The question is which biaxial strain in the (0001) plane brings the band gap of SrCaF4 (R-3m) to 6.730 eV, within 0.010 eV. Calculations with PBE in SIESTA answer it. Runs are possible only at -1.5, 0, +1.5 and +3 %.

First setting: +3 %. Result: 6.635 eV. The first setting lay at the edge of the range. The resulting value was too low. The search could only continue in one direction. It continued with 0 %. The value there is 6.832 eV.

A straight line through the last two runs reaches the target near +1.6 %. The nearest available setting is +1.5 %. It gives 6.734 eV. The result lies within the tolerance. No further runs are needed.

The runs are collected below. They are listed in the order they were carried out.

```
strain (%)  band gap (eV)
3                   6.635
0                   6.832
1.5                 6.734
```